Aim: find the strain along [001] under uniaxial stress at which the volume per atom of VO2 (P4_2/mnm) reaches 9.733 Å³, within 0.007 Å³. Calculations with PBEsol in VASP 6.6.1 answer this. The choice of setting is limited to -1.2, 0, +1.2 and +2.4 %.

The search starts at 0 %. The result is 9.640 Å³. The value is too low. We know that stretching a crystal usually gives it more volume. So we move to +1.2 %. The result is 9.689 Å³. A linear estimate from the last two runs gives about +2.3 %. The run is made at +2.4 %, the nearest setting. Result: 9.734 Å³. The result is close enough to the target. No further run is needed.